To locate the biaxial strain in the (111) plane that brings the bulk modulus of GaP (zinc blende) to 103 GPa (tolerance 1 GPa), we carried out a series of PBEsol calculations with Quantum ESPRESSO. Calculations are available only at the following settings: -3, -2, -1 and 0 %.

The first setting, -2 %, gives a value of 97 GPa.
This lies below the target. A second run at 0 %, needed to determine the direction of change, yields 85 GPa.
Drawing a straight line through the two most recent runs gives an estimate of about -3.0 %. The nearest setting available is -3 %, which yields 103 GPa.
This agrees with the target of 103 GPa within the tolerance, and the search ends after three runs.